**Finding the shear strain between [100] and [001] at which Al2AsP (P-4m2) reaches a target minimum direct gap**

At which shear strain between [100] and [001] does the minimum direct gap of Al2AsP (P-4m2) reach 1.29 eV, within 0.02 eV? I answer this with LDA calculations in CP2K 2026.2. The settings I can compute are limited to 0, +1.8, +3.6 and +5.4 %.

My first run is at 0 %. It gives 1.40 eV. My first run used the setting at one end of the range, and its result came out too high. That leaves only settings on one side, so I ran +1.8 % next, which gives 1.34 eV.

A straight line through the last two runs reaches the target at about +3.3 %. The nearest available setting is +3.6 %, which gives 1.26 eV. I found no setting that works. The target of 1.29 eV lies between the results for +1.8 % and +3.6 %, which are neighbours in the list, yet both miss the tolerance. Closest: +3.6 %, with 1.26 eV. Linear interpolation puts the target near +2.9 %.